Target: a density of 2.255 g/cm³ for AlB7P2N6 (Pm), within 0.007 g/cm³. Variable: pressure. Method: PBE+D3(BJ) in VASP. Only the settings 0, 0.5, 1 and 1.5 GPa are accessible to the calculations.

At 0 GPa, the first calculation yields 2.199 g/cm³. 0.5 GPa is chosen next because the value so far is too low and pressure raises the density. It gives 2.241 g/cm³. The value approached the target but did not reach it. The next setting, 1 GPa, lies further on and gives 2.277 g/cm³. No available setting meets the target. The neighbouring settings 0.5 GPa and 1 GPa give results on either side of 2.255 g/cm³, both outside the tolerance. Closest is 0.5 GPa, with 2.241 g/cm³. Linear interpolation between the two places the target at about 0.69 GPa.